The question for Hg2TeS (P3m1) is at which biaxial strain in the (0001) plane its mean nearest-neighbour distance reaches 2.607 Å, within 0.001 Å. We answer it with LDA calculations in VASP. The choice is restricted to the settings we can actually run, which are -2, -1, 0 and +1 %.

The first run, at -1 %, gives 2.615 Å. So far the result is too high. We know that stretching a crystal usually moves its atoms apart, so that points to -2 % as the next setting. It gives 2.607 Å. Good enough: it is inside the tolerance band around 2.607 Å, so no further runs are needed.